Among 12 crystals that contain magnesium, I look for one whose formation energy is −0.458 eV/atom within 0.060 eV/atom. Each candidate gets its own PBE calculation in the unnamed plane-wave code. I list below the known volume per atom of the candidates, as obtained in earlier calculations.

```
candidate	structure	volume per atom (Å³)
MgIn2As2	R-3m	25.758
Mg6TeSe5	P3m1	28.093
Mg3CdCu4O8	Amm2	11.881
MgHfTlAg	F-43m	20.999
Mg2Zn2Si4P5N3	P1	16.178
Mg3SeS2	P3m1	24.337
Mg2AlIn3S8	R-3m	22.073
MgCd2CoO4	P3m1	14.341
MgZnCd2S4	Pmmm	19.194
Ba4MgZr5O15	Cmmm	14.831
MgZn2HgTe4	P-4m2	32.463
Mg2ZnCdO4	Amm2	13.922
```

Earlier results for crystals that contain magnesium show that those with a larger volume per atom mostly have a higher formation energy. I use this to choose the next candidate.

First I calculate Mg6TeSe5 and get −1.185 eV/atom.

That is too low, so I take a crystal with a larger volume per atom next: MgZn2HgTe4, whose volume per atom is 32.463 Å³. It gives −0.478 eV/atom.

This is the crystal I was looking for, so the search ends here.